The aim is to identify, among 14 crystals of space group R3m, a crystal whose band gap is 0.580 eV within 0.090 eV. Calculations with mBJ in VASP are performed on one candidate at a time. Structural relaxation preceded these calculations and was performed with PBEsol.

The candidates and their known values of the mean atomic mass are presented in the following table.

| candidate | mean atomic mass (u) |
|---|---|
| Al2SbAs | 62.7 |
| GaInAs2 | 83.6 |
| FePO3 | 27.0 |
| Sc2ZnO4 | 31.3 |
| Hf2NiPtSn2 | 141.4 |
| KNbO3 | 36.0 |
| ZnTe | 96.5 |
| TaCu3Se3S | 80.1 |
| Al8Sb3AsP4 | 48.7 |
| MgHgSe2 | 95.7 |
| CuSbS2 | 62.4 |
| Cu3TeS3Cl | 56.2 |
| Cd2PI | 95.7 |
| GaInN2 | 53.1 |

In crystals of space group R3m, a higher mean atomic mass has usually been associated with a smaller band gap. This observation, limited to crystals of space group R3m, guides the order in which candidates are examined.

1. The initial candidate, FePO3, gives a value of 1.709 eV.
2. Since the value exceeds the target, the search turns to a crystal with a higher mean atomic mass, namely CuSbS2 (62.4 u). The result is 0.993 eV.
3. A linear estimate from the last two results puts the target near a mean atomic mass of 82.8 u. Of the candidates still available, GaInAs2, at 83.6 u, is closest, and its calculation yields 0.625 eV.

This crystal is therefore the one sought, and the search concludes.